The biaxial strain in the (0001) plane at which K2NaCl3 (P-3m1) reaches a given band gap

To find the biaxial strain in the (0001) plane at which K2NaCl3 (P-3m1) has a band gap of 5.892 eV (within 0.004 eV), calculations were run with r2SCAN using GPAW 26.7.0. Structural relaxation was done beforehand with PBEsol, and the values here were calculated on those structures. Within this data set, results can only be looked up at -1.5, -0.75, 0, +0.75 and +1.5 %.

At 0 %, the first calculation gives 5.844 eV. The result lies below the target. To learn which way to go, a second run is made at -0.75 %, giving 5.893 eV. That lies close enough to the target of 5.892 eV, so no further runs are needed.